**Finding a target minimum direct gap among crystals of space group P6_3mc**

This page records a search among 9 crystals of space group P6_3mc for a minimum direct gap of 1.10 eV, within 0.09 eV. Each candidate is calculated in turn with RPBE in GPAW. All structures had been relaxed beforehand, with PBE.

The mean atomic mass is already known for each candidate and is listed below.

```
candidate	mean atomic mass (u)
SnC	65.36
SiC	20.05
HfC	95.25
SiSnC2	42.70
Mg2SiO4	20.10
TiSiC2	24.99
HfSiC2	57.65
AlGa2As3	65.20
ZrSiC2	35.83
```

For crystals of space group P6_3mc, earlier results indicate that the minimum direct gap is mostly smaller when the mean atomic mass is higher. This trend was applied when selecting candidates.

1. SnC is calculated first, and its minimum direct gap comes out as 0.71 eV.
2. Too low a value is found, so the search moves to a lower mean atomic mass. For HfSiC2, with 57.65 u, 1.12 eV is obtained.

With 1.12 eV, HfSiC2 lies within the tolerance, and the search ends after two runs.